An ionisation energy of 4.73 eV is wanted, within 0.06 eV. The candidates are 11 films with (11-20) faces that contain sulfur. Each is calculated in turn, with PBE in Quantum ESPRESSO 7.5. Values of band gap from earlier calculations are available for all candidates. They are shown here.

| candidate | crystal structure | film | band gap (eV) |
|---|---|---|---|
| AlInS3(11-20) | R3c | 9.5 Å | 1.4 |
| Zn4CdTeS4(11-20) | R3m | 4.0 Å | 2.5 |
| Hg2SeS(11-20) | P3m1 | 4.3 Å | 1.4 |
| CdPbSeS(11-20) | R3m | 8.3 Å | 1.5 |
| ScTlS2(11-20) | P6_3/mmc | 3.8 Å | 2.6 |
| MgZn4S5(11-20) | R3m | 7.8 Å | 2.7 |
| SnPbSeS(11-20) | R3m | 12.8 Å | 0.9 |
| Mg4CdS5(11-20) | R3m | 4.1 Å | 3.1 |
| ZnHg2SeS2(11-20) | P3m1 | 8.3 Å | 1.0 |
| MgZn4SeS4(11-20) | R3m | 7.8 Å | 2.6 |
| Cd5SeS4(11-20) | R3m | 8.5 Å | 1.6 |

Among films with (11-20) faces that contain sulfur, a larger band gap has mostly been found together with a higher ionisation energy. The choice of candidates is guided by this.

The search begins with MgZn4S5(11-20). It gives 6.21 eV. This is too high. So a crystal with a smaller band gap is taken next: SnPbSeS(11-20), with 0.9 eV. It gives 4.52 eV. The last two results are joined by a straight line. It meets the target near a band gap of 1.1 eV. So ZnHg2SeS2(11-20) is taken, at 1.0 eV, and gives 5.70 eV. The search ends without a match. From the results so far and the search rule, the wanted crystal should have a band gap between 0.9 eV and 1.0 eV. No untried candidate falls in this range. The closest result was obtained for SnPbSeS(11-20), at 4.52 eV.